Goal: the share of C replaced by N at which NbC (rock salt) has a volume per atom of 10.987 Å³, within 0.030 Å³. Calculations with r2SCAN in the unnamed plane-wave code. The settings are limited to 0, 25, 50, 75 and 100 %.

Beginning at 0 %: 11.256 Å³. Too high at the first run, which used the outermost setting. The next run therefore uses 25 % and gives 11.113 Å³. A straight line through the last two runs reaches the target near 47 %. The nearest available setting is 50 %, which gives 10.986 Å³. That meets the target of 10.987 Å³ within tolerance after three runs. Search complete.